### Finding the biaxial strain in the (001) plane at which Ca (fcc) has the desired volume per atom

Calculations with PBEsol, run in the unnamed code, are used to find the biaxial strain in the (001) plane that gives Ca (fcc) a volume per atom of 40.17 Å³ within 0.09 Å³. Runs can be carried out at the following settings only: -4.5, -3, -1.5 and 0 %.

The first run, at -3 %, gives 39.53 Å³. It is known that stretching a crystal usually gives it more volume. With the current value too low, this points to 0 % as the next setting, which gives 40.58 Å³. A linear estimate through the two latest runs gives about -1.2 %. The run at the nearest setting, -1.5 %, yields 40.12 Å³. This is within the tolerance, and the search ends here.